### A target maximum atomic orbital moment among nickel-doped crystals

Which of 10 nickel-doped crystals has a maximum atomic orbital moment of 0.177 μB, within 0.006 μB? The maximum atomic orbital moment is calculated with PBEsol+SOC in VASP 6.6.1, one candidate at a time. Atomic positions and cells were first relaxed with r2SCAN.

The table lists the maximum atomic spin moment of each candidate, taken from earlier calculations.

| candidate | crystal structure | defect | max. spin moment of an atom (μB) |
|---|---|---|---|
| BaCu2O2 | I4_1/amd | Ni-doped, cell of 30 atoms | 0.8 |
| Al2O3 | R-3c | Ni-doped, cell of 70 atoms | 0.7 |
| Cu2ZnSnS4 | I-4 | Ni-doped, cell of 40 atoms | 1.0 |
| GaN | wurtzite | Ni-doped, cell of 36 atoms | 1.6 |
| AlN | zinc blende | Ni-doped, cell of 54 atoms | 1.6 |
| ZnAl2O4 | spinel | Ni-doped, cell of 56 atoms | 0.7 |
| LiNbO3 | R-3 | Ni-doped, cell of 40 atoms | 1.1 |
| MgSe | zinc blende | Ni-doped, cell of 54 atoms | 1.2 |
| ZnS | P6_3mc | Ni-doped, cell of 32 atoms | 1.2 |
| Li3AlGa2O6 | C2/m | Ni-doped, cell of 48 atoms | 0.9 |

Earlier results for nickel-doped crystals suggest that a larger maximum atomic spin moment usually comes with a larger maximum atomic orbital moment. The search uses this.

For Ni-doped Li3AlGa2O6, the first candidate, the maximum atomic orbital moment comes out as 0.068 μB. Below the target. Ni-doped MgSe has a larger maximum atomic spin moment, 1.2 μB, and gives 0.179 μB. The result lies within the tolerance, so this is the crystal being sought.